Goal: find the strain along [110] under uniaxial stress at which the volume per atom of ZnCu2GeSe4 (I-42m) reaches 22.03 Å³, within 0.01 Å³. We run r2SCAN calculations in the unnamed plane-wave code. The setup allows runs at 0, +1, +2 and +3 % and at no other settings.

First run at 0 %: 21.77 Å³. So far the value is too low, and stretching a crystal usually gives it more volume. This points to +1 % as the next setting. It gives 21.85 Å³. Drawing a straight line through the last two points puts the target near +3.2 %. At +3 %, the nearest option, we obtain 22.02 Å³. This is within the tolerance, so the search stops here.

Here are the runs from this entry, in the order they ran.

| strain (%) | volume per atom (Å³) |
|---|---|
| 0 | 21.77 |
| 1 | 21.85 |
| 3 | 22.02 |